Target: lattice parameter a of MgSe (zinc blende) equal to 5.9593 Å, within 0.0400 Å. The share of Mg replaced by Be needed is found from PET-OMAD-S calculations in UPET. Runs are possible only at the following settings: 0, 25, 75 and 100 %.

A first run at 100 % gives 5.1312 Å. With the first value too low and the first setting already at the edge of the range, all remaining candidates lie on one side. The run at 25 % followed, giving 5.7320 Å. The last step went the right way but not far enough, so 0 % is tried next. It gives 5.9368 Å. The result lies within the tolerance of the target, so the search was ended after three runs.

The runs are summarised in the following table, in order of execution.

| share replaced (%) | a (Å) |
|---|---|
| 100 | 5.1312 |
| 25 | 5.7320 |
| 0 | 5.9368 |